Among 9 crystals that contain zirconium, the task is to find one with a formation energy of -1.643 eV/atom, within 0.100 eV/atom. The formation energy is calculated with PBEsol in GPAW 26.7.0, one candidate at a time. Earlier calculations give the volume per atom of each candidate, as listed below.

| candidate | structure | volume per atom (Å³) |
|---|---|---|
| ZrTiIrMo | F-43m | 16.07 |
| Zr3HfS8 | Pm | 19.63 |
| ZrCdS3 | R-3c | 21.87 |
| BaCaZrTiO6 | F-43m | 13.05 |
| ZrTi2NbGe4 | Pmmm | 16.55 |
| SrZrRu6Si4 | P6/mmm | 15.77 |
| ZrHf2TiO8 | I-42m | 10.80 |
| BaCaZrNbO6 | F-43m | 13.59 |
| Zr4SeC2S | P-6m2 | 15.44 |

In earlier results for crystals that contain zirconium, the volume per atom and the formation energy mostly rise together, so that a larger volume per atom tends to mean a higher formation energy. The candidates are picked with this in mind. The first candidate is ZrCdS3, and its formation energy comes out at -1.085 eV/atom. That is too high. A candidate with a smaller volume per atom is needed, so Zr3HfS8 (19.63 Å³) comes next and gives -1.604 eV/atom. This crystal meets the requirement, and the search ends here.